This search targets an in-plane stress of -5.85 GPa, within 0.60 GPa, for TaWN2 (P3m1), varying the biaxial strain in the (0001) plane. All runs use PET-OMAD-S in UPET 0.3.1. Calculations are available only at the following settings: -1.6, -0.8, +0.8 and +1.6 %.

A first calculation at -0.8 % gives -2.85 GPa.

It is known that more stretching needs more tensile stress. As the value was too high, the search moved to -1.6 %, and the result was -5.57 GPa. This meets the target within the tolerance. In total, two runs were needed.